This entry records a search for the biaxial strain in the (110) plane at which GaAlP2 (P-4m2) attains a volume per atom of 20.8 Å³ to within 0.1 Å³, using PET-OMAD-S in UPET 0.3.1. Calculations for this entry are available only at -1.2, 0, +1.2 and +2.4 %.

The search begins at 0 %, where the result is 20.3 Å³. Given that stretching a crystal usually gives it more volume, a result that is too low calls for a move toward +1.2 %. The run there gives 20.5 Å³.

By a linear estimate from the last two runs, the target should lie near +3.0 %. Using the closest available setting, +2.4 %, gives 20.8 Å³. With this the result falls inside the tolerance, so no further runs are needed.